### A search among crystals that contain tantalum for a given density of states near the Fermi level

This page tracks a search through 12 crystals that contain tantalum for a density of states near the Fermi level of 0.58 states/eV per atom within 0.02 states/eV per atom, with each candidate calculated separately in GPAW 26.7.0 at the PBEsol level. Earlier calculations already give the volume per atom of each candidate, as listed in the table below.

\begin{tabular}{lrr}
\hline
candidate & structure & volume per atom (Å³) \\
\hline
TaSi3Ge4 & P-4m2 & 22.33 \\
Sc2Ta2Al3 & P6/mmm & 17.82 \\
TaAs2 & P6\_222 & 16.44 \\
Hf2TaNbSi4 & Pmmm & 16.24 \\
Ba2TaIrO6 & P4/mmm & 13.30 \\
TaWSe4 & Cmmm & 21.73 \\
TaSiSnC & Pmm2 & 16.55 \\
ZrHf2TaN4 & I-4m2 & 11.24 \\
TaNbW2 & P4/mmm & 16.49 \\
TaNiSi & half-Heusler & 14.76 \\
TaBeSi & P6\_3/mmc & 12.67 \\
ZrTa2B3 & P-3m1 & 12.60 \\
\hline
\end{tabular}

To pick candidates, we rely on what earlier results for crystals that contain tantalum show: those with a larger volume per atom mostly also have a higher density of states near the Fermi level. A first calculation for TaWSe4 gives a density of states near the Fermi level of 0.66 states/eV per atom. That is too high, so a crystal with a smaller volume per atom is next: TaSiSnC, whose volume per atom is 16.55 Å³. It gives 0.53 states/eV per atom. From a straight line through the previous two points, the target should correspond to a volume per atom near 18.54 Å³. Sc2Ta2Al3, with 17.82 Å³, is the closest candidate left and comes out at 0.58 states/eV per atom. With this result the search is complete, as this crystal is the one we set out to find.